# Which thickness of a film with (010) faces gives CoNiSi2 (Pmc2_1) the wanted density of states near the Fermi level

The question was at which thickness of a film with (010) faces the density of states near the Fermi level of CoNiSi2 (Pmc2_1) reached 0.48 states/eV per atom, within 0.02 states/eV per atom. We answered it with PBE calculations in SIESTA. The geometries came from an earlier relaxation with PBEsol. The answer had to come from runs at 5.7, 11.5, 17.2 and 23 Å. Those were the only settings allowed.

The search began at 23 Å, which gave 0.39 states/eV per atom. The first run had used the setting at one end of the range. Its result was too low. Only settings on one side were left. The next was 11.5 Å. It gave 0.49 states/eV per atom. That fell within the tolerance. No further run was needed.